To find the biaxial strain in the (001) plane that gives KSbS2 (C2/c) a volume per atom of 28.24 Å³ (within 0.09 Å³), I ran VASP 6.6.1 with PBEsol at several settings. Keep in mind that the settings are limited to -2, -1, 0, +1 and +2 %.

The first run, at 0 %, gave 28.67 Å³. So far the value is too high. Since stretching a crystal usually gives it more volume, the next setting should be −1 %. It gives 28.20 Å³. This lies within the tolerance of the target. The search took two runs. Interpolating between runs, exactly 28.24 Å³ would be reached at about −0.91 %.